The question: at which strain along [001] under uniaxial stress does the mean nearest-neighbour distance of ZnCdO2 (P4/mmm) reach 2.2873 Å, within 0.0006 Å? We answer it with MACE-MPA-0 calculations in MACE 0.3.16. Only 0, +1.2, +2.4 and +3.6 % can be used as settings.

The first run is at +1.2 %. It gives 2.2860 Å. That is below the target. A single run cannot tell the direction, so we also try 0 %. It gives 2.2876 Å. Close enough. The search stops after two runs. An exact value of 2.2873 Å would need about +0.22 %, by interpolation between the runs.